We want to find the shear strain between [001] and [110] at which the band gap of SiPbO3 (cubic perovskite) reaches 1.56 eV, within 0.01 eV. We answer this with calculations using PBEsol in VASP 6.6.1. Only the following settings are possible for the runs: 0, +2.25, +4.5 and +6.75 %.

The first run is at +6.75 %. It gives 1.43 eV. The search started at one end of the range, and the result was too low. That leaves only the settings on one side. I chose +2.25 % for the next run. The result was 1.54 eV. The last step helped, but it was too small. The next run is at 0 %, further on. It gives 1.56 eV. This result is within the tolerance. The search took three runs in total.